GaAlN2 (R3m): band gap against shear strain between [11-20] and [1-100]

This search varies the shear strain between [11-20] and [1-100] for GaAlN2 (R3m). The target is a band gap of 4.38 eV, give or take 0.01 eV. The calculations use PBE0@PBE in GPAW 26.7.0. Structure relaxation was done separately, with PBEsol. The settings available for runs are 0, +2.25, +4.5 and +6.75 %, and no others.

We start at 0 %. The result is 4.67 eV. The first run at an extreme setting gave a value that was too high. This leaves settings on one side only. We therefore try +4.5 %. The result is 4.49 eV.

A straight line through the last two runs reaches the target at about +7.3 %. The nearest available setting is +6.75 %. It gives 4.37 eV. This result meets the target. The search stops after three runs.

All runs described above are listed here in order.

```json
[
  {"strain (%)": 0, "band gap (eV)": 4.67},
  {"strain (%)": 4.5, "band gap (eV)": 4.49},
  {"strain (%)": 6.75, "band gap (eV)": 4.37}
]
```